Finding the biaxial strain in the (110) plane that gives TiN (rock salt) a chosen volume per atom

Here the task is to find the biaxial strain in the (110) plane that brings the volume per atom of TiN (rock salt) to 9.21 Å³, with a tolerance of 0.02 Å³. The runs are done with GFN1-xTB in tblite. I can only run the calculation at -2, -1, 0, +1 and +2 %, so I will restrict the search to these settings.

The first run, at 0 %, gives 9.17 Å³.
I have a value that is too low. Because stretching a crystal usually gives it more volume, the next setting to try is +2 %, and it yields 9.38 Å³.
One result at 0 % and one at +2 % enclose the target. The run at +1 %, between the two, gives 9.27 Å³.
No available setting works here. The target of 9.21 Å³ falls between the results of the neighbours 0 % and +1 %, and neither is within the tolerance. The closest is 0 % at 9.17 Å³. Interpolating linearly, I would expect the target at roughly +0.4 %.